Question: which of 13 crystals that contain zirconium has a maximum zone-centre phonon frequency without LO shift of 298.60 cm⁻¹, within 20.00 cm⁻¹? The maximum zone-centre phonon frequency without LO shift is calculated with MACE-MPA-0+D3(BJ) in MACE, one candidate at a time. From earlier calculations, the candidates have the following bulk moduli:

| candidate | bulk modulus (GPa) |
|---|---|
| Mg4ZrSnO8 (P2/m) | 142.3 |
| ZrHf2Ti2S10 (C2) | 44.2 |
| ZrSnS4 (Imma) | 51.1 |
| Zr4BiSb3O14 (R-3m) | 168.0 |
| Ba2ZrPbO6 (Fm-3m) | 135.4 |
| KLaZr2O6 (Pmm2) | 142.3 |
| Zr2Hf3Se10 (P-3m1) | 30.6 |
| CaZrAl2O6 (P4/mmm) | 200.3 |
| Zr2Se3S (Cm) | 35.2 |
| KScZr2O6 (Amm2) | 129.3 |
| Zr3GeO8 (C222) | 161.0 |
| NaLaZr2O6 (P4/mmm) | 171.6 |
| ZrGeO4 (P4/nbm) | 226.8 |

Earlier results for crystals that contain zirconium show that those with a higher bulk modulus mostly have a higher maximum zone-centre phonon frequency without LO shift. This guides the choice.

1. Starting with ZrSnS4, the calculation gives 328.21 cm⁻¹.
2. Since the value is too high, the next candidate has a lower bulk modulus: ZrHf2Ti2S10, with 44.2 GPa. Result: 339.73 cm⁻¹.
3. ZrHf2Ti2S10 does not follow the guide, as its result moved away from the target. So more than bulk modulus matters, and the search continues. Since the value is too high, the next candidate has a lower bulk modulus: Zr2Hf3Se10, with 30.6 GPa. Result: 231.03 cm⁻¹.
4. By a straight line through the last two points, the target lies near a bulk modulus of 39.1 GPa. Zr2Se3S, with 35.2 GPa, comes closest and gives 293.54 cm⁻¹.

With this result the target 298.60 cm⁻¹ is met, and this crystal is the answer.